The formation energy is to be calculated with r2SCAN in VASP 6.6.1, one crystal at a time, until one of 9 crystals of space group Pnma that contain selenium is found with a value of -1.2747 eV/atom, within 0.0700 eV/atom.

For each candidate, the table lists the volume per atom obtained in earlier calculations.

| candidate | volume per atom (Å³) |
|---|---|
| CuPSe | 19.32 |
| BiSeI | 35.07 |
| AgPSe | 22.71 |
| Ba2CdSe3 | 31.72 |
| Cs2Se | 44.94 |
| BiSeCl | 29.38 |
| LaLuSe3 | 27.56 |
| TlAgSe | 24.76 |
| BiSeBr | 31.99 |

In earlier results for crystals of space group Pnma that contain selenium, those with a larger volume per atom mostly had a lower formation energy. This trend is used to decide which candidate to try next. The first candidate is BiSeI, with a formation energy of -0.5602 eV/atom. Because the last result exceeds the target, Cs2Se is taken next for its larger volume per atom of 44.94 Å³. Its result is -1.2809 eV/atom. With this the search is complete. This crystal meets the target of -1.2747 eV/atom within the tolerance.